The biaxial strain in the (10-10) plane at which the mean nearest-neighbour distance of Sc2AlN3 (P-3m1) comes to 2.131 Å, within 0.001 Å, is sought. Calculations were performed with PBEsol in VASP. No settings other than 0, +1, +2 and +3 % were considered in the calculations.

A first run is made at +2 %. It gives 2.139 Å. The result lies above the target. To find the direction, a second run is performed at +1 %, which yields 2.147 Å. The last two runs, joined by a straight line, place the target at about +3.0 %. At +3 %, the nearest setting available, 2.131 Å is obtained. This value lies within the tolerance, so the search was concluded after three runs.